Which of 14 films that contain oxygen reaches an electron affinity of 1.789 eV, within 0.100 eV, is settled by calculation. With PBEsol in Quantum ESPRESSO 7.5, the candidates are treated one at a time. Earlier calculations give the band gap of every candidate. These values are collected in the following table.

| candidate | crystal structure | film | band gap (eV) |
|---|---|---|---|
| Y2HfGeO7(010) | Cm | 13.9 Å | 3.671 |
| Ag2CO3(001) | P2_1/m | 4.9 Å | 1.465 |
| V2Zn2O7(110) | C2/m | 10.1 Å | 2.289 |
| Mg2ZnSnO4(110) | I4mm | 6.5 Å | 1.860 |
| TaVO5(010) | P2_1/m | 7.4 Å | 1.694 |
| ScAlO3(100) | C2/m | 18.5 Å | 4.203 |
| CaWO4(101) | I4_1/a | 14.2 Å | 4.105 |
| MgZnO2(010) | Cm | 4.9 Å | 2.172 |
| TaNbO5(010) | Cm | 5.8 Å | 2.427 |
| GaCuO2(11-20) | P6_3/mmc | 4.5 Å | 0.653 |
| Zn3SO2(110) | Cmc2_1 | 15.3 Å | 1.605 |
| AlGaO3(11-20) | R-3 | 7.3 Å | 2.369 |
| Al2O3(0001) | R-3c | 13.0 Å | 4.916 |
| BaWO4(001) | I4_1/a | 9.4 Å | 4.594 |

Within films that contain oxygen, earlier results show a larger band gap mostly paired with a smaller electron affinity, and this is what guides the choice here.

Starting with AlGaO3(11-20), we find an electron affinity of 4.693 eV. To bring the value down, we move to a larger band gap and take Al2O3(0001), at 4.916 eV. The calculation gives 1.720 eV. Its result lies within the tolerance of the target, so this is the crystal sought, found after two runs.